Question: at which pressure does the volume per atom of GaCo (CsCl type) reach 10.599 Å³, within 0.050 Å³? Answered by calculations with r2SCAN in the unnamed code. Runs can be set up at 0, 5, 10, 15 and 20 GPa. Intermediate settings are not possible.

Run 1, at 15 GPa, gives 10.789 Å³.

Current value: too high. Since pressure lowers the volume per atom, the next setting is 20 GPa. Result: 10.598 Å³.

That meets the target 10.599 Å³ within tolerance. Search stopped after two runs.

The interpolated setting for exactly 10.599 Å³ is about 19.97 GPa.